### Elastic constant C11 across crystals that contain aluminium: a targeted search

The question is which of 9 crystals that contain aluminium reaches an elastic constant C11 of 205.97 GPa to within 10.00 GPa. Candidates are calculated one after another with MACE-MPA-0 in MACE 0.3.16.

The candidates and their volume per atom, as obtained in earlier calculations, are set out below.

```
candidate          volume per atom (Å³)
LiAl7 (P-6m2)                     16.43
ScAl5N6 (P3m1)                    11.33
AlCuTe2 (R3m)                     28.21
AlGa2N3 (I-4m2)                   11.33
AlFeCo2 (P4/mmm)                  11.74
AlIn2Sb3 (P3m1)                   33.94
AlGaS3 (R-3)                      18.26
Ba2AlRuO6 (Fm-3m)                 12.72
Zr4Al2CO (P-3m1)                  16.79
```

Earlier work on crystals that contain aluminium shows that a larger volume per atom is mostly found together with a lower elastic constant C11, and this is used to direct the search. First to be calculated is AlCuTe2, with 78.08 GPa. The result falls short of the target. The next candidate therefore has a smaller volume per atom: AlGaS3 (18.26 Å³), which gives 147.97 GPa. Since the value lies below the target, Ba2AlRuO6 is chosen for its smaller volume per atom of 12.72 Å³. Its result is 215.03 GPa. The result matches the target of 205.97 GPa, so this crystal is the one looked for, found after three runs.